Finding a crystal with a wanted electron affinity among films with (010) faces

Among 14 films with (010) faces, I looked for one with an electron affinity of 4.041 eV, within 0.080 eV, calculating the electron affinity with HSE06 in the unnamed code for one candidate at a time. All structures had first been relaxed with PBEsol, and the calculations were made on those.

As a starting point, here are the band gaps of the candidates from earlier calculations.

```
candidate,crystal structure,film,band gap (eV)
AlIn4Sb2P3(010),Cm,8.5 Å,1.7
Nb2Te3(010),C2/m,3.6 Å,0.6
TiO2(010),Pnma,7.5 Å,5.0
Cd3HgGe4N8(010),–,"14 Å, Hg at the surface",2.1
Ga3InSb2AsP(010),Cm,10.5 Å,1.2
GeTe2O6(010),P2_1/c,13.8 Å,3.9
PbO2(010),–,"15 Å, O at the surface",1.0
ZnCd3Ge4N8(010),–,"14 Å, Zn at the surface",2.2
ZrInAgTe3(010),P2_1/m,4.1 Å,1.6
Sc2GaInN4(010),P2_1/m,7.9 Å,1.6
MgZnO2(010),C2/m,7.5 Å,2.4
Hg3SeS2(010),Cm,12.6 Å,1.1
Na2GaCoO4(010),C2/m,5.9 Å,3.0
Ga2HgSe2(010),C2/m,5.6 Å,1.3
```

Among films with (010) faces, a larger band gap has mostly gone together with a smaller electron affinity in earlier results, and this guided the search. The search began with PbO2(010), which gave 7.504 eV. This value is too high. A larger band gap was called for, so I chose TiO2(010), at 5.0 eV, which gave 3.865 eV. To bring the value up, the next crystal needed a smaller band gap. I took GeTe2O6(010), with 3.9 eV, and the result was 3.787 eV. The result for GeTe2O6(010) moved away from the target, against the rule of thumb, so the band gap is evidently not all that counts. I continued the search nonetheless. As the value was too low, I moved to Na2GaCoO4(010), whose band gap of 3.0 eV is smaller. It gave 2.359 eV. Contrary to the rule of thumb, Na2GaCoO4(010) moved the result away from the target. The band gap clearly does not decide the matter alone, and the search went on. As the value was too low, I moved to Ga2HgSe2(010), whose band gap of 1.3 eV is smaller. It gave 4.088 eV. This crystal is therefore the one sought, found after five runs.